## Finding the biaxial strain in the (0001) plane that gives W2Mo2Se5S3 (P3m1) a chosen effective hole mass

Using PBE+D3(BJ) in VASP 6.6.1, we look for the biaxial strain in the (0001) plane at which W2Mo2Se5S3 (P3m1) has an effective hole mass of 0.904 mₑ, give or take 0.010 mₑ. Calculations are available only at the following settings: -1.5, -0.75, 0, +0.75 and +1.5 %.

We start at 0 % and obtain 1.027 mₑ. Since the result is too high and a single point says nothing about the direction, we add a run at +1.5 %, which gives 0.898 mₑ. This meets the target within the tolerance, and the search is complete after two runs.